The biaxial strain in the (0001) plane at which the band gap of Na2TaNbO6 (R3) attains 4.283 eV, within 0.008 eV, was located by means of PBE calculations in CP2K 2026.2. Runs are available at -2, -1, 0, +1 and +2 % and at no other settings.

We began at +1 %, which yielded 4.184 eV. The value is too low, and one point alone does not indicate the direction of the trend. A second run at -1 % gave 4.281 eV. With this value inside the tolerance, the search was concluded.